## The volume per atom of crystals that contain niobium and the search for a target value

The task was to find which of 11 crystals that contain niobium had a volume per atom of 11.98 Å³, within 0.30 Å³. The volume per atom was calculated with r2SCAN in VASP for one candidate at a time.

The following table lists the candidates with their mean atomic mass, which did not need to be calculated.

| candidate | mean atomic mass (u) |
|---|---|
| NbNi3 (Pmmn) | 67.2 |
| Nb2CN (Pm) | 53.0 |
| HfTi2Nb2C2N3 (Imm2) | 52.6 |
| Zr2TaNbSi4 (P2/m) | 71.1 |
| NbInC2 (P6_3mc) | 57.9 |
| NbCu3Te2S2 (Cmm2) | 75.4 |
| NbNi6Mo (P-6m2) | 67.6 |
| Ta2NbP3 (P3m1) | 91.3 |
| ScNbN2O (Cmmm) | 36.4 |
| Nb3VO8 (Immm) | 38.1 |
| Zr2TaNb2N5 (Imm2) | 61.9 |

Among crystals that contain niobium, a higher mean atomic mass had mostly come with a larger volume per atom in earlier results, so this trend was followed when picking candidates.

The first candidate was Zr2TaNb2N5, with a calculated volume per atom of 11.24 Å³.

This was too low, so a crystal with a higher mean atomic mass was chosen next: NbNi3, whose mean atomic mass was 67.2 u. It gave 12.15 Å³.

This crystal was therefore the one sought, found after two runs.